Target: volume per atom of Cu2ZnSnS4 (I-42m) equal to 19.97 Å³ (tolerance 0.01 Å³). Varied: strain along [110] under uniaxial stress. Method: r2SCAN, VASP 6.6.1. Calculations are available only at 0, +0.75, +1.5 and +2.25 %.

Run 1: 0 %, result 19.80 Å³. Value so far: too low. Physically, stretching a crystal usually gives it more volume. The search therefore moves to +1.5 %, with the result 19.91 Å³. Fitting a straight line to the last two results puts the target near +2.32 %. The run at +2.25 %, the closest available setting, gives 19.97 Å³. This value meets the target within the tolerance, and the search is finished after three runs.